The aim is to find the biaxial strain in the (0001) plane for which Ni2Ge (P6_3/mmc) has a density of 9.344 g/cm³, with a tolerance of 0.020 g/cm³. Each run is a calculation with WC in SIESTA. Results can be looked up for the settings -2, -1, 0, +1 and +2 %, but not for any intermediate setting.

A first calculation at 0 % yields 9.104 g/cm³. The value so far is too low. Since stretching a crystal usually lowers its density, the next run moves to −2 %, which gives 9.334 g/cm³. With this result the target of 9.344 g/cm³ is met, and the search ends.